## Zn3CdSeS3 (P3m1): biaxial strain in the (0001) plane required for a given volume per atom

Task: find the biaxial strain in the (0001) plane at which the volume per atom of Zn3CdSeS3 (P3m1) reaches 21.616 Å³, within 0.090 Å³. Calculations use PBEsol in VASP. No settings other than 0, +1.5, +3 and +4.5 % can be run.

The initial calculation is made at 0 % and returns 21.347 Å³. The result so far is too low, and stretching a crystal usually gives it more volume. On that basis the search continues with +1.5 %, which returns 21.774 Å³. The search stops here without a result inside the tolerance. The target, 21.616 Å³, falls between the values from the neighbouring settings 0 % and +1.5 %. Setting +1.5 % gives the closest value, 21.774 Å³. By linear interpolation, the target would be reached at about +0.9 %.